At which biaxial strain in the (001) plane does the volume per atom of WMo2 (Fmmm) come to 16.113 Å³, within 0.010 Å³? Calculations with SevenNet-l3i5 in SevenNet answer this. Runs are available only at the following settings: -1.5, -0.75, 0, +0.75 and +1.5 %.

At 0 %, the first result is 16.013 Å³. Status: too low. Because stretching a crystal usually gives it more volume, the search moves to +0.75 %, which yields 16.076 Å³. A straight line through the last two runs reaches the target at about +1.19 %. The nearest available setting is +1.5 %, which gives 16.140 Å³. The results for the adjacent settings +0.75 % and +1.5 % enclose 16.113 Å³, yet each lies outside the tolerance. The closest result belongs to +1.5 % and amounts to 16.140 Å³. Joining the two results by a straight line gives an estimate of about +1.18 % for the target.

The table below lists every run described above, in order of execution.

| strain (%) | volume per atom (Å³) |
|---|---|
| 0 | 16.013 |
| 0.75 | 16.076 |
| 1.5 | 16.140 |